# Screening of crystals of three elements for a set density

This search looks among 13 crystals of three elements for a density of 5.45 g/cm³, within 0.20 g/cm³, calculating one candidate at a time with WC in GPAW 26.7.0. Below, the known mean atomic mass is given for each candidate.

| candidate | structure | mean atomic mass (u) |
|---|---|---|
| AlGaO3 | R32 | 28.94 |
| TiSiO4 | F-43m | 23.32 |
| Rb3BrO | Pm-3m | 70.46 |
| CaBe2Ge2 | P4/nmm | 40.67 |
| CdPbS2 | Pmn2_1 | 95.93 |
| CsCdSb | P4/nmm | 122.36 |
| AlInAs2 | P4/mmm | 72.91 |
| KTaO3 | cubic perovskite | 53.61 |
| Ga3As2N | I-4m2 | 62.17 |
| HfTaC | P3m1 | 123.82 |
| SnPb2S3 | Immm | 104.88 |
| NbRhSn | half-Heusler | 104.84 |
| SrPtAs | P6_3/mmc | 119.21 |

Guiding the choice here is a trend from earlier results for crystals of three elements, in which a higher mean atomic mass mostly comes with a higher density.

NbRhSn is the first candidate. Its density is 9.04 g/cm³.

Too high. Next comes Ga3As2N, whose mean atomic mass is lower at 62.17 u, and it gives 5.53 g/cm³.

With the target of 5.45 g/cm³ met within the tolerance, this crystal is the one that was looked for.